The target is a band gap of 1.53 eV within 0.10 eV. Candidates are 11 crystals that contain tin, calculated successively with PBE in CP2K. The underlying crystal structures were obtained by relaxation with r2SCAN. The mean atomic mass, already known, is listed for each candidate:

| candidate | mean atomic mass (u) |
|---|---|
| SiGeSn2O8 (P1) | 38.8 |
| SiGe2SnO8 (Pm) | 35.0 |
| Ba2Sn3PbO9 (P4/mmm) | 65.5 |
| La2TiSnO6 (R-3) | 54.0 |
| GeSnSeS3 (Ima2) | 61.1 |
| Cd3SnTe2Se2 (Pmmm) | 108.6 |
| Sr2ZrSnO6 (I4/m) | 48.1 |
| SnSiO4 (Fmmm) | 35.1 |
| Hf2Sn2S5O3 (Cm) | 66.9 |
| Cu4SnAs4 (P-43m) | 74.7 |
| Si2GeSnO8 (P3m1) | 31.3 |

Earlier results for crystals that contain tin show that a higher mean atomic mass mostly goes with a smaller band gap, which guides the choice.

1. The calculation begins with GeSnSeS3 and yields 0.17 eV.
2. The value is too low. SiGeSn2O8, with a lower mean atomic mass (38.8 u), gives 1.55 eV.

The target is reached by SiGeSn2O8, at 1.55 eV.